Which of 8 films with (100) faces that contain nitrogen has a work function of 3.3 eV, within 0.1 eV? Candidates were calculated one at a time using LDA in Quantum ESPRESSO 7.5. Values of mean nearest-neighbour distance for all candidates, taken from previous calculations, were as follows.

```
candidate,crystal structure,film,mean nearest-neighbour distance (Å)
Y2Sc2InN5(100),C2/m,9.4 Å,2.13
Cu2IN(100),I-4m2,7.1 Å,1.98
YSc5N6(100),C2/m,4.8 Å,2.07
HfTi5N6(100),C2/m,9.0 Å,2.04
Sc3AlIn2N6(100),C2/m,4.7 Å,2.07
P3N5(100),Imm2,3.9 Å,1.58
ZrTiN(100),Pmn2_1,6.3 Å,2.01
WMoN2(100),Pnnm,4.9 Å,2.06
```

Previous results for films with (100) faces that contain nitrogen had shown that a larger mean nearest-neighbour distance was mostly accompanied by a smaller work function, and the next pick was based on this. The search started with Cu2IN(100), which gave 5.4 eV. With the result too high, the search moved to a larger mean nearest-neighbour distance: Y2Sc2InN5(100) (2.13 Å), which gave 3.3 eV. This crystal fulfilled the target, 3.3 eV, and the search ended after two runs.